Which crystal should we pick? The candidates are 13 crystals that contain aluminium. The goal is a formation energy of −0.2334 eV/atom, within 0.0300 eV/atom. We compute the formation energy of each candidate separately, with r2SCAN+D4 in the unnamed plane-wave code. From earlier calculations, we have the following values of mean nearest-neighbour distance.

| candidate | mean nearest-neighbour distance (Å) |
|---|---|
| GaAlP2 (Pmn2_1) | 2.357 |
| Al2GaAs2P (P3m1) | 2.405 |
| Al2InAsP2 (Cm) | 2.403 |
| Al4SbAs2P (R3m) | 2.446 |
| Al6AsPN4 (P3m1) | 1.981 |
| AlGa3As2P2 (P-1) | 2.351 |
| Al2InBi2As (Cm) | 2.595 |
| Sr3Al2O6 (I4/mmm) | 2.031 |
| Al2AsP (R3m) | 2.387 |
| Al5Ga3As4P4 (Cm) | 2.357 |
| AlGaS3 (R3c) | 2.367 |
| Al5Ga3Sb4As4 (Cm) | 2.516 |
| Zn2AlAgS4 (I-42m) | 2.306 |

In earlier results for crystals that contain aluminium, mean nearest-neighbour distance and formation energy mostly rise together. So we pick candidates by their mean nearest-neighbour distance.

Candidate one is Al2AsP, with a result of −0.6673 eV/atom. Since the value is too low, a crystal with a larger mean nearest-neighbour distance is chosen next. This is Al5Ga3Sb4As4, with 2.516 Å, and it gives −0.1744 eV/atom. From a straight line through the last two results, we expect the target near a mean nearest-neighbour distance of 2.501 Å. Among those left, Al4SbAs2P is nearest, with 2.446 Å. There we get −0.5033 eV/atom. After three runs, the search stops here. The results so far and the search rule point to a mean nearest-neighbour distance between 2.446 Å and 2.516 Å. None of the untried candidates has a value in that range. The closest result was that of Al5Ga3Sb4As4, at −0.1744 eV/atom.